The aim is to determine the biaxial strain in the (0001) plane for which AlN (wurtzite) attains a phonon-limited electron mobility at 300 K normal to the strained plane of 576 cm²/(V s), within a tolerance of 10 cm²/(V s). The calculations are carried out in Quantum ESPRESSO 7.5 with PBEsol. Mobilities combine HSE06 bands (VASP) with GGA electron–phonon couplings (Quantum ESPRESSO). Calculations are available only at the following settings: -2, -1, 0, +1 and +2 %.

Starting at +1 %, the value obtained is 479 cm²/(V s). Being too low, this value calls for a second run, since the direction cannot be inferred from one point. At +2 % the result is 412 cm²/(V s). From the last two runs, a linear estimate puts the target at about −0.4 %. Of the settings available, 0 % lies closest, and there the result is 540 cm²/(V s). Linear estimation from the two latest results suggests a setting of about −0.6 %. The nearest one available, −1 %, returns 602 cm²/(V s). Although the target of 576 cm²/(V s) lies between the results for −1 % and 0 %, two adjacent settings, neither result is within the tolerance, and no further setting remains. Of the two, −1 % is closer, with 602 cm²/(V s). A linear estimate places the target at about −0.6 %.

A complete list of the runs, arranged in the order in which they were made, is given in the table below.

\begin{tabular}{lr}
\hline
strain (\%) & phonon-limited electron mobility at 300 K normal to the strained plane (cm²/(V s)) \\
\hline
1 & 479 \\
2 & 412 \\
0 & 540 \\
-1 & 602 \\
\hline
\end{tabular}